The aim is to find the biaxial strain in the (001) plane that brings the Fermi velocity of LaMg (CsCl type) to 3.721 ×10⁵ m/s, within a tolerance of 0.008 ×10⁵ m/s. The calculations are carried out with r2SCAN+D3(BJ)-ATM in the unnamed plane-wave code. Only the settings -3, -2, -1 and 0 % were available for the calculations.

Starting at −3 %, the calculation yielded 3.821 ×10⁵ m/s.

Because the first run was made at the extreme setting and its result was too high, the search can proceed in one direction only. The run at −2 % followed and gave 3.777 ×10⁵ m/s.

According to a linear estimate based on the last two runs, the target lies at about −0.7 %. The nearest possible setting is −1 %, and it gave 3.718 ×10⁵ m/s.

The target is thus met within the tolerance, and the search concludes.